### Search for the biaxial strain in the (010) plane that sets the band gap of GePbPBr (Pmn2_1)

At what biaxial strain in the (010) plane does the band gap of GePbPBr (Pmn2_1) reach 0.266 eV, within 0.020 eV? Calculations with rev-vdW-DF2 in VASP 6.6.1 are used to answer this. Calculations are available only at -2, -1, 0, +1 and +2 %.

A first calculation at 0 % gives 0.487 eV. The result is too high. With only one point the direction is unknown, so the next run is at +2 %, giving 0.702 eV. A linear estimate from the last two runs places the target near -2.1 %. The closest setting that can be run is -2 %, and it gives 0.262 eV. This meets the target of 0.266 eV within the tolerance, and no further runs are needed.